# Screening lead-doped crystals that contain carbon for a given change in volume per atom

The question is which of 10 lead-doped crystals that contain carbon has a change in volume per atom of −0.5 %, within 0.1 %. The change in volume per atom was calculated for one candidate at a time, with PET-OMat-S in UPET 0.3.1. Listed here is the distance to the site's neighbours of each candidate, as obtained in earlier calculations.

\begin{tabular}{lrrr}
\hline
candidate & crystal structure & defect & mean distance to neighbours (Å) \\
\hline
Cr2AlC & P6\_3/mmc & Pb-doped, cell of 32 atoms & 2.8256 \\
Zr3HfCN3 & Amm2 & Pb-doped, cell of 32 atoms & 2.5127 \\
NaIn2TlC2 & P-6m2 & Pb-doped, cell of 24 atoms & 3.6270 \\
Zr2HfCN2 & P3m1 & Pb-doped, cell of 24 atoms & 2.5000 \\
Ti6CN5 & Cmmm & Pb-doped, cell of 24 atoms & 2.3588 \\
Si3GeSnC3 & P3m1 & Pb-doped, cell of 32 atoms & 2.7849 \\
TaNbC2 & P4/mmm & Pb-doped, cell of 32 atoms & 2.3524 \\
TaNb2C3 & P-3m1 & Pb-doped, cell of 24 atoms & 2.3672 \\
ZrNbC2 & P4/mmm & Pb-doped, cell of 32 atoms & 2.3754 \\
Zr4CdSnC2 & P-6m2 & Pb-doped, cell of 32 atoms & 3.2556 \\
\hline
\end{tabular}

For lead-doped crystals that contain carbon, previous results indicate that the distance to the site's neighbours and the change in volume per atom tend to move in opposite directions: where the distance to the site's neighbours is larger, the change in volume per atom is mostly smaller. This informs the order of candidates. Starting with Pb-doped Cr2AlC, the result is 3.0 %. That is too high, so the next candidate should have a larger distance to the site's neighbours: Pb-doped NaIn2TlC2, at 3.6270 Å. It gave −0.5 %. This is the crystal in question, and the search ends after two runs.